### The transverse speed of sound of crystals that contain barium and a search for a chosen value

This search asks which of 11 crystals that contain barium reaches a transverse speed of sound of 3.038 km/s, within 0.080 km/s. We use SevenNet-l3i5 in SevenNet and calculate one candidate at a time.

For each candidate, the volume per atom is known from previous calculations. These values are collected here.

| candidate | structure | volume per atom (Å³) |
|---|---|---|
| BaSrRu2O6 | P4/mmm | 13.0 |
| BaSrHf2O6 | P4/mmm | 14.5 |
| Ba4ZrTiSn2O12 | I4/mmm | 14.4 |
| Ba3PbO | Pm-3m | 34.3 |
| BaSr2O3 | P-3m1 | 19.0 |
| BaSr2Hf3O9 | P4/mmm | 14.4 |
| Ba2TiMnO6 | Fm-3m | 12.9 |
| Ba2ScZrO6 | Fm-3m | 15.2 |
| Ba2TaGaO6 | Fm-3m | 13.6 |
| BaSrLa2Cu2B2O10 | P4 | 13.1 |
| Ba2MnHgO4 | P4/mmm | 18.6 |

Our choice was guided by earlier results for crystals that contain barium, which show that those with a larger volume per atom mostly have a lower transverse speed of sound.

1. We start with BaSrLa2Cu2B2O10. Its transverse speed of sound is 2.510 km/s.
2. We need to bring the value up, so the next crystal should have a smaller volume per atom. We pick Ba2TiMnO6 (12.9 Å³) and get 3.852 km/s.
3. Since we are above the target, we look for a larger volume per atom. For BaSrRu2O6 it is 13.0 Å³, and the result is 3.051 km/s.

That matches the target of 3.038 km/s, and so this crystal is the one sought. The search took three runs in total.